# Biaxial strain in the (001) plane and the effective electron mass of VAg3O4 (C2/c)

Task: find the biaxial strain in the (001) plane at which VAg3O4 (C2/c) has an effective electron mass of 1.305 mₑ (tolerance 0.008 mₑ). Method: PBEsol, in VASP. Only the settings -1.5, 0, +1.5 and +3 % are available for calculation.

The first run is at +1.5 % and gives 1.339 mₑ. The result exceeds the target. To find the direction, a second run is made at -1.5 %, giving 1.268 mₑ. The last two runs, joined by a straight line, put the target near +0.1 %. Run at 0 %, the closest available: 1.306 mₑ. The target is 1.305 mₑ, and this result is within the tolerance. Total: three runs.